For a set of 12 crystals that contain germanium, a candidate with an elastic constant C13 of 129.9 GPa, within 3.0 GPa, was sought. The calculations were performed with MACE and MACE-MPA-0+D3(BJ), one candidate at a time. Earlier calculations provide the formation energy for every candidate. These values are given below.

```
candidate           formation energy (eV/atom)
ZrSiGePbO8 (I-4)                       −2.3400
GePbCO (P3m1)                          −0.1935
ZrHfSiGeO8 (I-4m2)                     −3.0804
Ca2SiGeN4 (I-4)                        −1.1421
LaTaSiGeO8 (I-4m2)                     −2.8096
Sr2SiGeN4 (I-4)                        −1.0511
Hg2GeSnP4 (I-4)                         0.0525
ZrGeO4 (P-42_1m)                       −2.6199
Ba2SiGeN4 (I-4)                        −0.9348
Mg2SiGeN4 (I-4)                        −1.0366
La2GeBr2 (R-3m)                        −1.6833
HfGe2SnO8 (I-4)                        −2.3293
```

For crystals that contain germanium, earlier results indicate that the elastic constant C13 is mostly lower when the formation energy is higher. This relation was applied in selecting the candidates. The search was started with ZrHfSiGeO8, giving 143.6 GPa. As the value was too high, LaTaSiGeO8 was taken next because of its higher formation energy of −2.8096 eV/atom. A value of 138.0 GPa was obtained. According to a linear estimate, the target corresponded to a formation energy of about −2.4179 eV/atom. The next candidate was ZrSiGePbO8 (−2.3400 eV/atom), which gave 123.3 GPa. A straight line through the last two results put the target at a formation energy of about −2.5508 eV/atom. Of the candidates left, ZrGeO4 came nearest, at −2.6199 eV/atom, and gave 132.4 GPa. This crystal matches the target of 129.9 GPa within the tolerance and was accordingly taken as the result of the search.